**CaO (rock salt): setting the density by changing the pressure**

The target is a density of 3.501 g/cm³ for CaO (rock salt), with a tolerance of 0.020 g/cm³. The pressure is varied, and each setting is calculated with MACE-MPA-0+D3(BJ) in MACE. Only the values 0, 4, 8 and 12 GPa can be sampled in the calculations.

The starting point is 0 GPa. It gives 3.399 g/cm³. The last value was too low. It is known that pressure raises the density. This points to 8 GPa as the next setting. The run gave 3.614 g/cm³.

A straight line through the last two runs reaches the target at about 3.8 GPa. The nearest available setting is 4 GPa, which gives 3.513 g/cm³. This value is close enough to the target. The search is complete after three runs.